## Finding a crystal with a given density among crystals that contain titanium

To find which of 12 crystals that contain titanium reaches a density of 8.032 g/cm³ within 0.300 g/cm³, candidates are calculated in turn with MACE-MPA-0 in MACE. The table below gives the known mean atomic mass of every candidate.

| candidate | structure | mean atomic mass (u) |
|---|---|---|
| Hf3Ti | P4/mmm | 145.8 |
| ZrHfTi2Pb4O12 | Imm2 | 69.3 |
| TiMoN | I4_1md | 52.6 |
| Ti3WC4 | Pm-3m | 46.9 |
| CaTiS3 | I4/mcm | 36.8 |
| Zr4Ti2NbN7 | R-3m | 46.5 |
| HfTiSi3Ge | C2 | 63.9 |
| TiNiSiGe | Pmn2_1 | 51.8 |
| Ti3GeO8 | R3m | 28.7 |
| ZrTi2Pb3Se9 | P-3m1 | 101.3 |
| Hf3TiC4 | Pm-3m | 78.9 |
| Ti2CoPd | Pmma | 65.3 |

In earlier results for crystals that contain titanium, candidates with a higher mean atomic mass have mostly had a higher density. This is used here to narrow the choice. We begin with Hf3TiC4, for which the calculation gives 10.805 g/cm³. The result lies above the target, so the next choice is Zr4Ti2NbN7, with a lower mean atomic mass of 46.5 u. This gives 6.857 g/cm³. A straight line through the last two results puts the target at a mean atomic mass of about 56.1 u. Of the candidates left, TiMoN (52.6 u) comes nearest, and it gave 7.188 g/cm³. The result lies below the target, so the next choice is HfTiSi3Ge, with a higher mean atomic mass of 63.9 u. This gives 6.793 g/cm³. The calculation for HfTiSi3Ge did not follow the rule of thumb, as its result lies further from the target. The mean atomic mass is thus only a rough guide, and the search proceeds. To raise the value toward the target, we move to a higher mean atomic mass with ZrHfTi2Pb4O12, whose mean atomic mass is 69.3 u. Its result is 7.929 g/cm³. Its result matches the target of 8.032 g/cm³ within the tolerance, so the search stops after five runs with this crystal.